# Finding a crystal with a target elastic constant C11 among crystals of three elements

Our target is an elastic constant C11 of 175.38 GPa, with a tolerance of 10.00 GPa, somewhere among 10 crystals of three elements. We calculate the candidates one by one with MACE-MPA-0 in MACE. Earlier calculations give the mean nearest-neighbour distance of each candidate, listed in the table below.

```
candidate  structure  mean nearest-neighbour distance (Å)
MnIrGe2       P6/mmm                               2.5243
K5Sr2As3      I4/mmm                               3.3642
YAlN2          P-6m2                               2.1574
Y3MgO          Pm-3m                               2.6234
Mg3ZnO4         R-3m                               2.1280
V2WC3         I4/mmm                               2.0581
WSiC2          P-4m2                               1.9251
TaAu3S4        P-43m                               2.4365
Hf2AlNi2      P4/mbm                               2.5884
Mg4As2S       P4/mmm                               2.6468
```

The search is guided by a trend seen in earlier results for crystals of three elements. Those with a larger mean nearest-neighbour distance mostly have a lower elastic constant C11. For the first candidate, Mg4As2S, the calculation gives 90.55 GPa. The target lies above this result, so the search continues with TaAu3S4, which has a smaller mean nearest-neighbour distance of 2.4365 Å. It yields 54.38 GPa. With TaAu3S4, the value moved away from the target instead of toward it. The mean nearest-neighbour distance alone does not decide the outcome, and we continue. Since the value is too low, we pick Mg3ZnO4, whose mean nearest-neighbour distance is smaller at 2.1280 Å. The calculation gives 298.00 GPa. The linear estimate from the last two results is a mean nearest-neighbour distance of about 2.2833 Å. We take YAlN2, the nearest candidate left with 2.1574 Å, and obtain 174.02 GPa. That settles it after four runs: this crystal is the one we were looking for.